**Minimum direct gap of SiGe5N8 (R-3m) versus biaxial strain in the (11-20) plane: search for a target value**

For SiGe5N8 (R-3m), the biaxial strain in the (11-20) plane giving a minimum direct gap of 1.533 eV (within 0.020 eV) is determined by LDA calculations in CP2K. Structural relaxation preceded these calculations and was done with PBE. Calculations are available only at 0, +0.75, +1.5 and +2.25 %.

The run at 0 % comes first and gives 1.961 eV. With the value of the first run too high at the extreme setting, the search can proceed in one direction only. It continues with +1.5 %, giving 1.723 eV. A straight line through the last two runs reaches the target at about +2.70 %. The nearest available setting, +2.25 %, gives 1.530 eV. This lies within the tolerance, and the search is complete.